## Search over biaxial strain in the (110) plane for a chosen strain normal to the plane of AlB3N4 (P-4m2)

For AlB3N4 (P-4m2), the biaxial strain in the (110) plane giving a strain normal to the plane of −1.94 %, to within 0.20 %, was sought through a series of calculations with PBE in GPAW 26.7.0. At no setting other than -3, -1.5, +1.5 and +3 % was a run possible.

The search began at +1.5 %, where the calculation gave −1.00 %. The value so far was too high. Since a crystal that is stretched in a plane usually gets thinner across it, the next run used +3 %, which gave −2.01 %. The result lay within the tolerance around the target of −1.94 %, so no further run was made.